Picking a crystal by its refractive index from crystals of space group P4mm

We search 8 crystals of space group P4mm for one with a refractive index of 2.0, allowing 0.1 either way. Each candidate is calculated on its own, with PBEsol in VASP. Before we start, it helps to look at the minimum direct gap of each candidate. These values come from earlier calculations:

```
candidate  minimum direct gap (eV)
Mg2HfTiO6                      3.1
Ca2ZrTiO6                      3.0
CaNbNO2                        1.9
MoTeO6                         1.4
SrMgTi2O6                      2.3
KNbO3                          2.4
SrTi2SnO6                      2.1
Ba2HfTiO6                      2.5
```

Earlier results for crystals of space group P4mm show that those with a larger minimum direct gap mostly have a lower refractive index. We use this to guide our choice.

First we calculate Ca2ZrTiO6 and get a refractive index of 2.2.

To bring the value down, we go to a crystal with a larger minimum direct gap: Mg2HfTiO6, at 3.1 eV. This gives 2.0.

Mg2HfTiO6 meets the target with 2.0, after two runs.